Calculations with PET-OMAD-S in UPET 0.3.1 are used to find the share of Hg replaced by Cd at which the Young's modulus of HgTe (zinc blende) comes to 30.7 GPa, to within 0.6 GPa. Calculations are available only at 0, 25, 50, 75 and 100 %.

The first run, at 25 %, gives 26.9 GPa.

The value is lower than the target. To establish which way to proceed, a second calculation is performed at 75 %, which yields 33.7 GPa.

A straight line through the two most recent results suggests the target near 53 %. The closest available setting is at 50 %, and there the value is 30.5 GPa.

With this result inside the tolerance, the search is complete after three runs.

The runs described above are listed below in the order in which they were carried out.

| share replaced (%) | Young's modulus (GPa) |
|---|---|
| 25 | 26.9 |
| 75 | 33.7 |
| 50 | 30.5 |